# Search over shear strain between [100] and [010] for a chosen mean nearest-neighbour distance of NbV3O8 (Pmmm)

I looked for the shear strain between [100] and [010] that gives NbV3O8 (Pmmm) a mean nearest-neighbour distance of 1.9283 Å, allowing 0.0005 Å either way. The calculations use PBEsol in Quantum ESPRESSO. The available runs cover 0, +1.5, +3 and +4.5 % and nothing in between.

I start at 0 % and get 1.9344 Å.

My first run used a setting at one end of the available range, and the value came out too high. That left only the settings on one side. I ran +3 % next, and it gave 1.9283 Å.

That is close enough, so no further runs were needed.